## Band gap of SnO2 (rutile) as a function of strain along [110] under uniaxial stress

At what strain along [110] under uniaxial stress does the band gap of SnO2 (rutile) come to 1.677 eV, within 0.007 eV? Calculations with r2SCAN in the unnamed plane-wave code answer this. Results are available solely for -0.8, 0, +0.8 and +1.6 %.

Run one, at 0 %, gives 1.768 eV. As the value is too high and the trend unknown, a second run at +0.8 % yields 1.723 eV. A linear estimate places the target at about +1.62 %. The run at the nearest setting, +1.6 %, yields 1.678 eV. The result matches the target of 1.677 eV within the tolerance, so the search ends after three runs.